**Setting the mean nearest-neighbour distance of Fe4Co3Ni (Cmmm) through the choice of shear strain between [100] and [010]**

At which shear strain between [100] and [010] does the mean nearest-neighbour distance of Fe4Co3Ni (Cmmm) come to 2.388 Å, within 0.002 Å? This is determined with PBEsol in VASP. The accessible settings are limited to 0, +1.5, +3 and +4.5 %.

At 0 %, the first run yields 2.419 Å. With the first run at an end of the range and its value too high, the remaining candidates all lie on one side. +3 % comes next and yields 2.398 Å.

From a straight line through the last two results, the target lies at about +4.4 %. We run at +4.5 %, the nearest setting available, and obtain 2.387 Å. The target of 2.388 Å is thus met within tolerance, after three runs.

All runs described above are listed below in the order in which they were performed.

| strain (%) | mean nearest-neighbour distance (Å) |
|---|---|
| 0 | 2.419 |
| 3 | 2.398 |
| 4.5 | 2.387 |